**The band gap across crystals that contain indium and how to hit a target**

To find which of 14 crystals that contain indium has a band gap of 0.525 eV within 0.100 eV, we run HSEsol calculations in the unnamed plane-wave code, one candidate at a time. Before these calculations, all structures were relaxed with r2SCAN. The candidates and their known mean atomic mass are as follows.

```
candidate,mean atomic mass (u)
In3Sb2P (P3m1),103.16
ZnIn2O4 (spinel),51.29
AlIn2N3 (C2/m),49.77
ScAl2InN4 (P4/mmm),33.72
GaInCu2O4 (C2/m),46.95
MgZnIn4O8 (F-43m),48.35
Al2In2As3P (P1),67.42
AlInBN3 (P3m1),32.44
InNiAu2 (P4/mmm),141.86
Y2InN3 (P4/mmm),55.78
MgIn2O4 (spinel),45.42
NaInSnO4 (Pmc2_1),45.79
In3As2P (P3m1),87.55
GaIn3Te4 (I-42m),115.57
```

Earlier results for crystals that contain indium show that those with a higher mean atomic mass mostly have a smaller band gap, which helps guide the choice here.

Our first calculation, for GaIn3Te4, yields 0.279 eV. That is too low, so we turn to a crystal with a lower mean atomic mass: In3Sb2P, whose mean atomic mass is 103.16 u. It gives 0.000 eV. Contrary to expectation, In3Sb2P takes us further from the target. The mean atomic mass is evidently not the whole story, and the search continues. Since the result is below the target, the next candidate should have a lower mean atomic mass. We pick In3As2P (87.55 u), which gives 0.501 eV. This crystal fits the target of 0.525 eV, which ends the search.